Which of the crystals of space group Pm-3m that contain nitrogen has the transverse speed of sound I want?

My aim was a crystal with a transverse speed of sound of 2.4 km/s, within 0.1 km/s, chosen from 13 crystals of space group Pm-3m that contain nitrogen. I calculated each candidate's transverse speed of sound in turn with PET-OMat-S in UPET 0.3.1.

Here is the mean atomic mass of each candidate, known in advance:

```
candidate  mean atomic mass (u)
Mn4N                      46.75
ZrHf3N4                   85.34
ZnRu3N                    76.52
MgIr3N                   122.99
HgIr3N                   158.25
TlMo3N                   101.25
Cr3CuN                    46.71
Fe4N                      47.48
ZnIr3N                   131.21
Ni3AgN                    59.59
CdIr3N                   140.62
Hf3InN4                   88.29
RhRu3N                    84.03
```

Earlier results for crystals of space group Pm-3m that contain nitrogen show that those with a higher mean atomic mass mostly have a lower transverse speed of sound, and I used this to guide my choice. The search opens with RhRu3N, whose transverse speed of sound turns out to be 3.6 km/s. That is too high, so next comes a crystal with a higher mean atomic mass: ZnIr3N, with 131.21 u. It gives 2.0 km/s. The linear estimate from the last two results is a mean atomic mass of about 119.42 u. MgIr3N, with 122.99 u, is nearest among those left and gives 2.3 km/s. That value is what I was looking for, so the search ends with this crystal.